The search concerns FeNi3 (I4/mmm) and asks which biaxial strain in the (001) plane brings its volume per atom to 10.568 Å³, within 0.020 Å³. The answer is obtained from EAM calculations in LAMMPS 22 Jul 2025. Calculations are available only at -2.4, -1.2, 0, +1.2 and +2.4 %.

The search begins at 0 %, where the result is 10.496 Å³. Stretching a crystal usually gives it more volume, as is known. As the value so far is too low, the search continues with +1.2 %, which produces 10.568 Å³. With this result inside the tolerance, the search is complete after two runs.